The search covers 11 crystals that contain tin. Its aim is a formation energy of -1.999 eV/atom, within 0.100 eV/atom. Each step is one calculation with HSE06 in the unnamed code.

Each candidate has a volume per atom from earlier calculations. These values are collected in the table.

```
candidate	structure	volume per atom (Å³)
SnSiO4	F-43m	22.105
SnPb4TeSe4	R3m	29.907
ZnSnP2	I-42d	22.789
ZrSnPb2O6	Pmm2	14.140
Si3Sn3N8	Cc	13.281
Zr4Ti3SnO16	Pmm2	11.775
SnO2	fluorite	10.717
CeSnO4	P4/nmm	11.965
RhSn2	fluorite	21.019
Zr3SnO8	I-42m	11.282
Sn2C	antifluorite	20.768
```

For crystals that contain tin, the volume per atom and the formation energy tend to rise together. A larger volume per atom usually means a higher formation energy. The search uses this pattern.

First, Zr4Ti3SnO16 is calculated. It gives -3.128 eV/atom.

A result that is too low calls for a larger volume per atom. The candidate ZrSnPb2O6 has 14.140 Å³. It yields -1.957 eV/atom.

The crystal matches the target within the tolerance. No further candidates are needed.